Finding the share of Hf replaced by Zr that gives CaHfN2 (R-3m) a chosen maximum zone-centre vibration frequency

At which share of Hf replaced by Zr does the maximum zone-centre vibration frequency of CaHfN2 (R-3m) reach 620.5 cm⁻¹, within 0.9 cm⁻¹? Calculations with r2SCAN in the unnamed code answer this. For this question the available settings are 0, 33.3, 66.7 and 100 %. No other values can be computed.

The first run, at 33.3 %, gives 626.9 cm⁻¹.

This lies above the target. To see which way the value moves, a second run is made at 66.7 %, which gives 621.1 cm⁻¹.

The result lies within the tolerance, and the search stops here.